For TiO2 (I4_1/amd), the biaxial strain in the (001) plane required to bring the minimum direct gap to 2.676 eV, within 0.010 eV, was established by a series of PBEsol calculations with VASP 6.6.1. No runs are possible at settings other than -3, -2, -1 and 0 %.

A value of 2.414 eV resulted from the initial run at 0 %. The first run was performed at an end of the range of settings and fell short of the target. The remaining candidates therefore lay on one side only, and the calculation was repeated with -1 %, giving 2.486 eV. Linear estimation from the last two runs gives approximately -3.6 %. The calculation was therefore performed at -3 %, the nearest setting available, and gave 2.674 eV. This result agrees with the target within the tolerance, so that no further runs were required.